### WSi2 (I4/mmm): the uniaxial strain along z required for a given pressure

The uniaxial strain along z at which the pressure of WSi2 (I4/mmm) reaches -6.9 GPa, within 0.4 GPa, was determined by calculations with PBEsol in the unnamed code. Runs can only be carried out at the following settings: -3, -2.5, -2, -1.5, -0.5, +0.5, +1, +1.5, +2, +2.5 and +3 %.

The first run, at +0.5 %, gave -1.2 GPa. So far the value is too high. The next setting, +2.5 %, was picked on the side indicated by the fact that stretching a crystal lowers the pressure in it, and it gave -5.7 GPa. From a straight line through the last two runs, the target is expected at about +3.03 %. The closest available setting is +3 %, and it gave -6.7 GPa. With this result the target of -6.9 GPa is reached within the tolerance, and the search was ended after three runs.